Goal of this workflow: a maximum atomic spin moment of 3.01 μB (within 0.01 μB) for FeNi6Pt (Fm-3m), reached by adjusting the share of Ni replaced by Co. Each run is a revPBE calculation in FLEUR. The structures used here were relaxed beforehand with PBEsol. The settings available for a run are 0, 16.7, 50, 83.3 and 100 %, and nothing in between.

To begin, we calculate at 100 %. The result is 2.78 μB.

With the first run at the end of the range already too low, every remaining candidate lies on one side. The workflow picks 50 % and obtains 2.87 μB.

The direction is right and the step was too short. Going on to 16.7 %, we get 2.96 μB.

That moved in the right direction, though not far enough. The next run is at 0 %, further on, and gives 3.02 μB.

The result falls within the tolerance, which completes the search.